At which biaxial strain in the (0001) plane does the volume per atom of InSbSe3 (R3m) reach 24.835 Å³, within 0.030 Å³? Calculations with PBEsol+D3 in SIESTA 5.4.2 answer this. Runs could be performed at -1.5, -0.75, 0, +0.75 and +1.5 % and at no other settings.

At −0.75 %, the first run yields 25.004 Å³. The value so far was too high. Since stretching a crystal usually gives it more volume, the next run moved to −1.5 %, which gave 24.854 Å³. Since this is within the tolerance of the target value, the search was complete after two runs.